Among 16 films that contain aluminium, we looked for an electron affinity of 4.555 eV to within 0.040 eV, calculating one candidate at a time with LDA in SIESTA. We did not relax the structures again. They had been relaxed earlier with PBE. The table below lists the band gap of each candidate, taken from earlier calculations.

```
candidate          crystal structure    film  band gap (eV)
Al3Ga2Sb4As(100)                Imm2   8.7 Å           0.61
Al2GaInN4(010)                    Cm   6.5 Å           1.61
HfAl2PbO6(11-20)               P-3m1   5.2 Å           1.99
Al2SbP(010)                       Cm   4.1 Å           1.75
AlIn2Sb3(100)                  I-4m2   6.9 Å           0.19
GaAlN2(11-20)                   P3m1   9.5 Å           2.27
AlGa2SbAs2(010)                   Cm   6.3 Å           0.23
Li2AlGaO4(010)                  C2/m   5.8 Å           3.09
Al2InP2N(11-20)                 P3m1   3.7 Å           2.02
AlGaSbP(11-20)                   R3m   8.3 Å           0.94
AlIn2N3(100)                  Cmc2_1  15.4 Å           0.82
Al4SiO8(001)                    C2/m  14.8 Å           2.43
Al4GaSb5(11-20)                  R3m   8.8 Å           0.77
InAlN2(11-20)                   P3m1   6.7 Å           1.16
AlIn2AsP2(11-20)                P3m1   8.3 Å           1.34
AlInCu2Se4(11-20)              P-3m1   7.9 Å           1.61
```

Among films that contain aluminium, a larger band gap had mostly gone with a smaller electron affinity in earlier results, and we chose candidates accordingly.

The first candidate was GaAlN2(11-20), and its electron affinity came out as 3.769 eV. Since the result was too low, we chose AlIn2N3(100), with a smaller band gap (0.82 eV). Its result was 4.582 eV. The result was within the tolerance, and the search ended with this crystal.